Target: density of InN (zinc blende) equal to 6.60 g/cm³, within 0.01 g/cm³. The strain along [110] under uniaxial stress needed is found from PBE calculations in CP2K. Only the settings -1.5, 0, +1.5 and +3 % are available for calculation.

Starting at 0 %, a value of 6.56 g/cm³ is found.

Result so far: too low. It is known that stretching a crystal usually lowers its density. Accordingly, -1.5 % was run next and gave 6.60 g/cm³.

Result accepted: -1.5 % gives 6.60 g/cm³, after two runs in all.